Among 13 point defects in crystals that contain germanium, one with a maximum gap near the Fermi level of 1.997 eV, within 0.090 eV, was sought. The maximum gap near the Fermi level was calculated for one candidate at a time with GPAW at the PBEsol level. For each candidate, the distance to the site's neighbours was determined in earlier calculations. These values are listed in the following table.

| candidate | crystal structure | defect | mean distance to neighbours (Å) |
|---|---|---|---|
| Si13Ge | Cm | B-doped, cell of 28 atoms | 2.0599 |
| Cd4SiGeO8 | P3m1 | 12.5% F | 1.6633 |
| Si5Ge9 | R3m | Sb-doped, cell of 42 atoms | 2.6226 |
| Ge3SnSe8 | P-4 | Si-doped, cell of 24 atoms | 2.2877 |
| Si7Ge5 | Cm | 7.14% Al | 2.4520 |
| Ge2SiN4 | P1 | In-doped, cell of 28 atoms | 2.0490 |
| Si5GeN8 | Pm | B-doped, cell of 28 atoms | 1.6045 |
| Si11Ge | Pmm2 | Mg-doped, cell of 24 atoms | 2.7564 |
| Ge2PBr | – | Si-doped, sheet, cell of 32 atoms | 2.4553 |
| SiGe3C4 | Cm | 25% Sb | 2.0988 |
| GeAs | – | 8.33% Al, sheet | 2.5078 |
| Ca4SiGe | P4/mmm | Bi-doped, cell of 24 atoms | 3.2493 |
| Si6GeC5 | R3 | P-doped, cell of 48 atoms | 2.2016 |

For point defects in crystals that contain germanium, it was found earlier that the maximum gap near the Fermi level is mostly smaller where the distance to the site's neighbours is larger. This trend is used in selecting candidates.

A first calculation for B-doped Si5GeN8 gave 3.884 eV. Since the last result was too high, a candidate with a larger distance to the site's neighbours was taken. For Si7Ge5 with 7.14% Al (2.4520 Å), 0.272 eV was obtained. A linear estimate from the last two results indicated a distance to the site's neighbours of about 2.0473 Å. The nearest remaining candidate, In-doped Ge2SiN4 (2.0490 Å), yielded 2.593 eV. A linear estimate from the last two results placed the target at a distance to the site's neighbours of about 2.1525 Å. The nearest candidate left was P-doped Si6GeC5 (2.2016 Å), which gave 1.387 eV. Drawing a straight line through the previous two results pointed to a distance to the site's neighbours of about 2.1244 Å. Among those left, SiGe3C4 with 25% Sb (2.0988 Å) was closest. Its result was 1.956 eV. The target of 1.997 eV is thus met within the tolerance, and the search is concluded after five runs.